Task: find the biaxial strain in the (010) plane at which the mean nearest-neighbour distance of YSc3AlN5 (Cm) reaches 2.156 Å, within 0.001 Å. We answer this with PET-OMat-S+D3(BJ) calculations in UPET. The available settings are -1, -0.5, 0, +0.5 and +1 %. No other values can be used.

At 0 %, the first run gives 2.149 Å.

So far the result is too low. We use a known fact here: stretching a crystal usually moves its atoms apart. This points to +1 %, which gives 2.156 Å. This is close enough to 2.156 Å. We stop after two runs.